# Selection of a crystal from crystals of four elements for a set maximum atomic spin moment

The question addressed was which of 10 crystals of four elements would have a maximum atomic spin moment of 1.32 μB with a tolerance of 0.09 μB. Calculations with BLYP in Quantum ESPRESSO were performed on one candidate at a time. The calculations used structures that had previously been relaxed with PBEsol. The following table records the density of states near the Fermi level of the candidates, taken from calculations made earlier.

```
candidate	DOS within 0.2 eV of the Fermi level (states/eV per atom)
Al3CoNiRh (P4mm)	0.5
Ba2TaRuO6 (Fm-3m)	0.4
CoNiSb2O6 (P4mm)	0.4
CoNiBi2O6 (P4mm)	0.4
Mg2Fe3Co3C2 (P4mm)	0.7
Zr2TiMoN4 (P3m1)	0.7
FeCoCuPd (Pmmm)	0.8
MnFe3NiPt (Pm)	1.2
Cs2HfTiBr6 (P-3m1)	0.3
MnBiSeS (P3m1)	0.8
```

Earlier work on crystals of four elements had shown a general tendency for a higher density of states near the Fermi level to accompany a larger maximum atomic spin moment, and the search followed this tendency. The search began with Ba2TaRuO6, which gave a maximum atomic spin moment of 0.58 μB. The value lay below the target, so the search moved to a higher density of states near the Fermi level. For Al3CoNiRh, with 0.5 states/eV per atom, the calculation gave 0.42 μB. The value for Al3CoNiRh departed from the target rather than approaching it, indicating that factors other than the density of states near the Fermi level were involved. To raise the result, a candidate with a higher density of states near the Fermi level was selected, namely Mg2Fe3Co3C2 (0.7 states/eV per atom). It gave 1.36 μB. The search concluded with Mg2Fe3Co3C2, whose value of 1.36 μB met the target.